The search covers 10 crystals that contain calcium and stops at one whose density is 5.1 g/cm³, within 0.1 g/cm³. Calculations use MACE-MPA-0 in MACE 0.3.16, one candidate per run. The known mean atomic mass of the candidates is as follows.

```
candidate           mean atomic mass (u)
Ba4CaZr5O15 (Cmmm)                    51
Ca2Ti2S3O3 (Fmm2)                     32
Ca2NbPbO6 (P4/mmm)                    48
Ca2ZnMoO6 (I4/m)                      34
BaCaZr2O6 (Cmmm)                      46
SrCaTaFeO6 (F-43m)                    46
Ca2IrO4 (Cmce)                        48
SrCaMoO4 (I4mm)                       41
Ca2In2O5 (Ima2)                       43
CaMgO4 (P2_1/c)                       21
```

Earlier results for crystals that contain calcium show that those with a higher mean atomic mass mostly have a higher density. The search uses this to choose the next candidate. First calculated is SrCaMoO4. Its density comes out as 4.8 g/cm³. Since the value is below the target, a crystal with a higher mean atomic mass is chosen next. This is Ca2In2O5, at 43 u, and it gives 4.9 g/cm³. The result is too low, so the next candidate has a higher mean atomic mass: BaCaZr2O6, with 46 u. It gives 5.2 g/cm³. The result is close enough to the target, and the search stops at this crystal.